Sought: the biaxial strain in the (010) plane that gives Ba2HfTiO6 (Pmm2) an in-plane stress of 6.005 GPa ± 0.800 GPa. Method: MACE-MPA-0. Program: MACE 0.3.16. Calculations are available only at -3, -1.5, +1.5 and +3 %.

The first run, at −1.5 %, gives −4.230 GPa. It is known that more stretching needs more tensile stress. As the value so far is too low, the search continued with +1.5 %. The result was 3.442 GPa. By a linear estimate from the two latest runs, the target lies at about +2.5 %. The run is made at +3 %, the nearest possible setting, and gives 6.131 GPa. The deviation from the target 6.005 GPa is within the tolerance, so the search stops here.